## Looking through crystals that contain platinum for a set degree of spin polarisation near the Fermi level

Which of 8 crystals that contain platinum has a degree of spin polarisation near the Fermi level of 35 %, within 2 %? The degree of spin polarisation near the Fermi level is calculated with vdW-DF in SIESTA 5.4.2, one candidate at a time. A separate method, PBEsol, was used to relax the structures first. The mean atomic mass of each candidate is known in advance, as the table shows:

```
candidate   structure  mean atomic mass (u)
CoNi2Cu4Pt     P4/mmm                 78.20
FeCoNiPt         Pmmm                 92.14
Fe4CoNi2Pt     P4/mmm                 74.35
CoNi2PtMo4     P4/mmm                 94.40
MnFePt6        P4/mmm                160.16
CoNi2PtRu4     P4/mmm                 96.96
Fe2PdPt          Pmmm                103.30
MnFeNi3Pt3       Pmm2                109.01
```

Past calculations on crystals that contain platinum point to a trend. A higher mean atomic mass mostly comes with a lower degree of spin polarisation near the Fermi level. This guides the choice of candidates.

Starting with MnFePt6, we get 1 %. The result is too low. The next pick is MnFeNi3Pt3, with a lower mean atomic mass of 109.01 u. It returns 28 %. A linear estimate from the last two results points to a mean atomic mass near 95.75 u. The closest remaining candidate is CoNi2PtRu4, with 96.96 u. Its result is 9 %. With CoNi2PtRu4, the value went the wrong way. The mean atomic mass clearly does not tell the whole story. We continue. Since the value is too low, we choose Fe4CoNi2Pt, with a lower mean atomic mass of 74.35 u, and obtain 34 %. This crystal matches 35 % closely enough. The search is over.